Which of 13 crystals that contain oxygen has a mean nearest-neighbour distance of 2.2049 Å, within 0.0200 Å? We calculate the mean nearest-neighbour distance one candidate at a time with SevenNet-l3i5+D3(BJ) in SevenNet 0.13.0. The mean atomic mass of each candidate is already known and listed below:

```
candidate          structure  mean atomic mass (u)
Ca2SiCO6                 R32                  21.6
GeO2                I4_1/amd                  34.9
NaLiO           half-Heusler                  15.3
SiC3O8                    C2                  16.0
ZnSnO2                P2_1/m                  54.0
RbHf2AlS5O              Amm2                  64.6
Mg4Al6SO12             I-43m                  21.0
AlInO3                   R3m                  38.0
La3ScO6                   R3                  55.8
LaYMgO4                 Aem2                  45.2
Sc2O3                   Ia-3                  27.6
TiSiO4                  Cmmm                  23.3
KTaO3       cubic perovskite                  53.6
```

Among crystals that contain oxygen, a higher mean atomic mass has mostly gone with a larger mean nearest-neighbour distance in earlier results, and this guides which candidate we try.

The first candidate is SiC3O8, with a mean nearest-neighbour distance of 1.3935 Å. That's too low, so next is a crystal with a higher mean atomic mass: La3ScO6, at 55.8 u. It gives 2.2130 Å. The value is within the tolerance, so the search ends with this crystal after two runs.